Find, with PET-OMat-S in UPET, the biaxial strain in the (0001) plane that gives Cd2HgSeS2 (P3m1) a volume per atom of 27.541 Å³ within 0.050 Å³. Only the settings -2.4, -1.6, -0.8 and 0 % are available for runs.

The run at -0.8 % comes out at 27.377 Å³. Because stretching a crystal usually gives it more volume, a value that is too low calls for 0 %. Result: 27.642 Å³. Result: no setting found. 27.541 Å³ falls between the values for -0.8 % and 0 %. Closest: 0 % (27.642 Å³). Straight-line estimate: about -0.30 %.